Which of 11 crystals that contain cadmium has a longitudinal speed of sound of 3.50 km/s, within 0.09 km/s? We calculate the longitudinal speed of sound one candidate at a time with r2SCAN in the unnamed plane-wave code. Known values of the volume per atom, taken from earlier calculations, are given for all candidates in the table.

| candidate | volume per atom (Å³) |
|---|---|
| CdHg3SeS3 (Amm2) | 26.724 |
| MnCd2Re5Ge4 (Cmmm) | 17.844 |
| MgZn2CdO4 (Amm2) | 13.412 |
| Mg2Cd3Te5 (I-4m2) | 34.653 |
| BaCd2Sb2 (P-3m1) | 32.782 |
| ZnCdCu2O4 (P4/mmm) | 10.458 |
| CdAg2SnTe3S (Cc) | 31.346 |
| CdO (rock salt) | 13.027 |
| Cd5Se2S3 (I-4m2) | 26.720 |
| BeCdHgSe3 (P3m1) | 24.941 |
| ZnCdO2 (R-3m) | 11.311 |

The choice is guided by earlier results for crystals that contain cadmium: where the volume per atom is larger, the longitudinal speed of sound is mostly lower.

We start with CdAg2SnTe3S, which gives 3.24 km/s. Since the result falls short, the next pick has a smaller volume per atom: CdHg3SeS3 at 26.724 Å³, yielding 3.31 km/s. The linear estimate from the last two results is a volume per atom of about 14.179 Å³. MgZn2CdO4, with 13.412 Å³, is nearest among those left and gives 5.51 km/s. A linear estimate based on the last two results gives a volume per atom of about 25.574 Å³. Of the remaining crystals, BeCdHgSe3 is closest at 24.941 Å³, and its result is 3.54 km/s. That matches the target of 3.50 km/s, and the search among crystals stops here.